Pressure needed to reach a target lattice parameter c in CO2 (R-3c)

At which pressure does the lattice parameter c of CO2 (R-3c) reach 11.834 Å, within 0.050 Å? This is answered here by calculations with PET-OMAD-S+D3(BJ) in UPET. Calculations are available only at the following settings: 0, 1, 2, 3 and 4 GPa.

Run one is made at 0 GPa. It gives 12.330 Å. The value so far is too high. Since pressure usually shortens the lattice parameters, the next setting to try is 1 GPa, which gives 11.845 Å. Since this lies within the tolerance, the search is finished.